For AlGa2As2P (Imm2), the strain along [001] under uniaxial stress was sought at which the minimum direct gap equalled 1.183 eV to within 0.008 eV. All runs used LDA in GPAW 26.7.0. The available runs covered -1.2, 0, +1.2 and +2.4 %, and nothing in between or beyond.

The first run, at 0 %, gave 1.307 eV. This was too high. With only one run, the direction was not yet known, so a second run was made at -1.2 %. It gave 1.345 eV. That step was in the wrong direction. A run at +1.2 % on the opposite side followed and returned 1.246 eV. A straight line through the last two runs reached the target at about +2.7 %. The nearest available setting was +2.4 %, which gave 1.179 eV. That value lay within the tolerance, and the search was closed.